A search over pressure for a target volume per atom in AuBr (I4_1/amd)

At which pressure does AuBr (I4_1/amd) reach a volume per atom of 26.46 Å³, within 0.40 Å³? We determine this by MACE-MPA-0 calculations with MACE 0.3.16. Keep in mind that calculations are possible at 0, 2, 4 and 6 GPa and at no other settings.

Run 1 is made at 0 GPa. Result: 32.07 Å³. Known from physics: pressure lowers the volume per atom. With the current value too high, the search moves to 2 GPa and obtains 28.57 Å³. The last two runs, joined by a straight line, point to roughly 3.2 GPa. At 4 GPa, the nearest setting available, the result is 26.48 Å³. The result is within the tolerance, which completes the search. In total we made three runs.